## Finding a target volume per atom within crystals of space group Pmmm

Here 15 crystals of space group Pmmm are searched for a volume per atom of 44.5 Å³, within 0.5 Å³. r2SCAN runs in VASP take them one after another.

For all candidates, the mean atomic mass is available beforehand:

```
candidate   mean atomic mass (u)
Cd4TeSe2S                     96
Ca3MgO4                       26
HfTi2V2Si3                    58
HfNb3O8                       49
HfTa3O8                       71
Mg2Cd2TeS3                    62
Al6Cu5Rh                      49
TiPtSi2                       75
Hf3GeO8                       61
HfTi3C4                       46
CsSnI2Br                     117
Cr3GaB4                       34
Ti2TaNbO8                     41
Al6Cu5Pt                      56
TiAl2NiCu4                    52
```

Earlier results for crystals of space group Pmmm show that a higher mean atomic mass mostly goes with a larger volume per atom. This guides the choice. First up: HfTa3O8. Result: 12.0 Å³. The last result is below the target, so the search moves to a higher mean atomic mass. CsSnI2Br, with 117 u, gives 44.3 Å³. That matches 44.5 Å³ within the tolerance, so this is the crystal.